Which of 12 crystals that contain lead has a band gap of 1.72 eV, within 0.10 eV? The band gap is calculated with LDA in VASP 6.6.1, one candidate at a time. Before the property calculations, each structure was relaxed with r2SCAN+rVV10. Already available for every candidate is its mean atomic mass:

| candidate | mean atomic mass (u) |
|---|---|
| Si4Ge5Pb2C (P3m1) | 75 |
| Pb3SO6 (Cmcm) | 75 |
| Pb3SeO6 (Cmcm) | 80 |
| GeSnPb2F8 (P4mm) | 63 |
| PbHCl2 (P2_1/c) | 70 |
| MgCdPb2O4 (I4mm) | 77 |
| GePb6C5 (P3m1) | 115 |
| SiSnPbC (R3m) | 92 |
| ZnPbSe2 (P-6m2) | 108 |
| MgPbO2 (P4mm) | 66 |
| CdGePb2O4 (I4mm) | 83 |
| Si4Ge4Pb3C3 (R3m) | 76 |

The mean atomic mass serves as a guide here, since earlier results for crystals that contain lead show that a higher mean atomic mass mostly comes with a smaller band gap.

PbHCl2 comes first and gives 0.64 eV.

The value falls short of the target, so the next candidate has a lower mean atomic mass. GeSnPb2F8, at 63 u, gives 3.31 eV.

From the last two results, a linear estimate puts the target near a mean atomic mass of 67 u. The next candidate is therefore MgPbO2, with 66 u. It gives 1.66 eV.

This crystal matches the target value 1.72 eV, so the search stops after three runs.